At which biaxial strain in its plane does the electron affinity of Sb2Se3 (single layer) reach 4.28 eV, within 0.02 eV? Calculations with MS2 in VASP answer this. Prior to these runs, each structure was relaxed with PBE. The calculations are limited to -2, -1, 0, +1 and +2 %.

Starting at 0 %, we obtain 4.44 eV. The value is too high. With only one point, the direction is unclear, so we try +1 %, which gives 4.52 eV. A linear estimate from the last two runs puts the target at about -2.0 %, so we run the closest setting, -2 %, and get 4.27 eV. The result is within tolerance, which ends the search after three runs.